Goal: the pressure where Al2Ru (Fddd)'s shear modulus comes to 124.38 GPa, within 0.70 GPa. Calculations are done with PBEsol in VASP. The available settings are 0, 2, 4 and 8 GPa, and no others.

The calculation at 4 GPa comes first. It gives 117.51 GPa. The value is below the target. The direction is not yet known. A second run at 0 GPa gives 110.00 GPa.

A straight line through the last two runs reaches the target at about 7.7 GPa. The nearest available setting is 8 GPa. It gives 124.43 GPa. The result is close enough to 124.38 GPa. The search ends after three runs.